# Finding a crystal with a given degree of spin polarisation near the Fermi level among crystals that contain gallium

Task: among 8 crystals that contain gallium, find one with a degree of spin polarisation near the Fermi level of 20 %, within 3 %. Each candidate is calculated in turn with PBEsol in VASP. The mean atomic mass of each candidate is already known:

| candidate | structure | mean atomic mass (u) |
|---|---|---|
| Mn2AlGaGe2 | P4mm | 58.64 |
| GaInCuO4 | R3m | 44.58 |
| CsEuGa4H4 | P2/m | 56.78 |
| Gd2GaAu2P | P-6m2 | 134.86 |
| Nd2GaAu2Bi | P-6m2 | 160.19 |
| Gd2GaAu2Bi | P-6m2 | 164.52 |
| EuAlGa2Pt | Imm2 | 102.69 |
| CeGa2 | P6/mmm | 93.19 |

Among crystals that contain gallium, earlier results link mean atomic mass and degree of spin polarisation near the Fermi level. A higher mean atomic mass mostly means a lower degree of spin polarisation near the Fermi level. We pick candidates on that basis. CeGa2 is calculated first. Its degree of spin polarisation near the Fermi level is 64 %. This is too high, so we need a higher mean atomic mass. Gd2GaAu2Bi has 164.52 u. Its result is 18 %. The result meets 20 %. This is the crystal we sought, found after two runs.